For Er2BiO2 (I4/mmm), the question is which pressure gives a density of 9.8 g/cm³, within 0.1 g/cm³. Calculations with MACE-MPA-0, run in MACE, are used to answer it. For this question, results exist at 0, 4, 8 and 12 GPa only.

At 12 GPa, the starting point, the result is 10.7 g/cm³. The value so far is too high. Since pressure raises the density, the next setting to try is 8 GPa, which gives 10.2 g/cm³.

Drawing a straight line through the last two points gives about 4.8 GPa for the target. The nearest setting we can use is 4 GPa. It gives 9.8 g/cm³. The value is within the tolerance, which completes the search after three runs.